Goal: find the strain along [010] under uniaxial stress at which Si4GeSn3 (P2) has a mean nearest-neighbour distance of 2.4878 Å within 0.0007 Å, using PBEsol calculations in VASP 6.6.1. Runs are possible only at 0, +1, +2 and +3 %.

With 0 % as the starting point, the value is 2.4796 Å. The value so far is too low. Since stretching a crystal usually moves its atoms apart, the next run moves to +2 %, which gives 2.4858 Å. By a linear estimate, the target lies at about +2.6 %. Running at the nearest setting, +3 %, yields 2.4893 Å. No setting meets the tolerance. The neighbouring settings +2 % and +3 % bracket the target of 2.4878 Å, but neither result lies close enough. Closest is +3 %, at 2.4893 Å. A straight line between the two results reaches the target at about +2.6 %.